Searching among crystals that contain magnesium for a chosen transverse speed of sound

Among 10 crystals that contain magnesium, I looked for one with a transverse speed of sound of 1.524 km/s within 0.100 km/s, calculating the transverse speed of sound with PET-MAD-S 1.6 in UPET for one candidate at a time. Earlier calculations provide the volume per atom for each of the candidates. These values are collected in the table below.

```
candidate          structure  volume per atom (Å³)
NaMgF3                  Pnma                11.090
Mg6Te5Se               P-3m1                25.321
Y3MgN                  Pm-3m                23.077
Mg2Zn3Cd2HgTe8            Cm                32.199
Mg4SiGe3N8                P1                11.464
LuYMgOs                F-43m                21.323
Mg2ZnCd2Hg3Te8            Cm                34.007
Mg4Te2SeS                 Cm                28.794
Mg3Zn5CdSe9             P31m                24.526
Mg2Si           antifluorite                21.137
```

The choice of candidates was guided by earlier results for crystals that contain magnesium, in which a larger volume per atom was mostly accompanied by a lower transverse speed of sound.

The search opened with Y3MgN, which yielded 3.457 km/s. The result lies above the target, which calls for a larger volume per atom. I took Mg2ZnCd2Hg3Te8, at 34.007 Å³, and its calculation gave 1.506 km/s. With this result inside the tolerance, I identified this crystal as the one sought.